## Share of Nb replaced by W as a means of fixing the lattice parameter a of Nb (bcc)

For Nb (bcc), the share of Nb replaced by W is sought that gives a lattice parameter a of 3.24 Å, with a tolerance of 0.01 Å. All runs use PET-MAD-S 1.6 in UPET 0.3.1. Calculations can be carried out at the following settings only: 0, 25, 50, 75 and 100 %.

At 75 % the first result is 3.20 Å. Too low. To learn which direction raises it, the next run is at 25 %, which gives 3.27 Å. Estimate (straight line through the last two runs): about 46 %. Next run at 50 %, nearest available. Result: 3.24 Å. The value is within the tolerance, which ends the search after three runs.